### A screen of crystals that contain sodium by density

The aim is to find, among 14 crystals that contain sodium, a crystal with a density of 6.52 g/cm³ within 0.10 g/cm³. Candidates are calculated one after another with rev-vdW-DF2 in CP2K 2026.2.

For every candidate, the mean atomic mass is known in advance and given below.

| candidate | structure | mean atomic mass (u) |
|---|---|---|
| Na3N | ReO3 type | 20.74 |
| NaSrSb | P-62m | 77.46 |
| NaSrP | P-62m | 47.19 |
| NaLiCl2 | P4/mmm | 25.21 |
| NaBr | rock salt | 51.45 |
| NaBi | P4/mmm | 115.98 |
| KNaNb2O6 | P4/mmm | 34.39 |
| NaBiF6 | Fm-3m | 43.24 |
| NaAsF6 | Fm-3m | 26.49 |
| KNaCl2 | P-3m1 | 33.25 |
| Na2PtF6 | P-3m1 | 39.45 |
| NaInO | P4/mmm | 51.27 |
| NaInCl4 | R-3m | 46.60 |
| NaSrAs | P-62m | 61.84 |

Earlier results indicate that, for crystals that contain sodium, the density is mostly higher where the mean atomic mass is higher. The choice of candidates follows this pattern.

We start with NaInCl4, which gives 3.17 g/cm³. To bring the value up, the search moves to a higher mean atomic mass. With 115.98 u, NaBi is chosen, and it gives 6.58 g/cm³. This crystal meets the target within the tolerance, which ends the search after two runs.